Calculations with r2SCAN in VASP were used to find the share of Cu replaced by Ag at which the mean nearest-neighbour distance of CuScO2 (R-3m) came to 1.90 Å, to within 0.01 Å. Runs were available for 0, 25, 50, 75 and 100 %, and only for these.

The run at 100 % came first and yielded 2.09 Å. Next came 50 %, which gave 1.98 Å. It was chosen because the first run, made at an extreme setting, had given a value that was too high, leaving settings on one side only. From the last two runs, a linear estimate placed the target near 14 %. Since 25 % was the closest available setting, it was used, giving 1.94 Å. A further step in the same direction, to 0 %, gave 1.90 Å. This result, 1.90 Å at 0 %, met the target, and the search stopped after four runs.